Choosing the share of N replaced by C that gives TaNb4N5 (Amm2) a wanted lattice parameter c

The question here is at which share of N replaced by C the lattice parameter c of TaNb4N5 (Amm2) reaches 5.22 Å, within 0.01 Å, and we answer it with PBE calculations in GPAW. Keep in mind, though, that runs are possible at 0, 40, 60, 80 and 100 % and nowhere in between.

The first run is at 80 %, and it comes out at 5.25 Å. Too high, but one run alone doesn't show the direction, so we try 100 % next and get 5.29 Å. Drawing a straight line through the last two points puts the target near 65 %, so we go to 60 %, the closest available setting, and get 5.22 Å. This lands close enough to 5.22 Å, so we are done after three runs.